## Which of the crystals that contain aluminium has the wanted effective electron mass?

The search covers 13 crystals that contain aluminium, looking for an effective electron mass of 0.83 mₑ within 0.03 mₑ. I calculated the effective electron mass for one candidate at a time, with AK13 in VASP. Before these calculations, the structures were relaxed with r2SCAN, which is a different method from the one used for the values here.

The table below lists the band gap for each candidate, as known from earlier calculations.

```
candidate          band gap (eV)
SrAlGaGe2O8 (P3)           5.253
AlGa3InAs5 (R3m)           0.958
LiAl2AgO4 (P-6m2)          2.905
Al7Sb2As2P3 (R3m)          1.434
Al2CuAgO4 (P-6m2)          1.368
Al2TeSe4 (I4/m)            2.104
YScAl2N4 (P2/m)            1.325
AlGa3InSb5 (R3m)           0.377
SrAl2C2 (P-3m1)            1.093
AlIn2Sb2P (P3m1)           0.302
AlGa2As2P (Imm2)           2.247
AlGa3InN5 (R3m)            1.468
Al4Cu4Se7S (Imm2)          1.889
```

A helpful pattern from earlier work on crystals that contain aluminium is that those with a larger band gap mostly have a larger effective electron mass. We can use that to decide which candidate to try.

For the first run I took YScAl2N4, and the result is 0.45 mₑ. The result is below the target. I therefore moved to a crystal with a larger band gap, namely Al2TeSe4 (2.104 eV), which gives 0.84 mₑ. That is close enough to 0.83 mₑ, so the search stops with this crystal.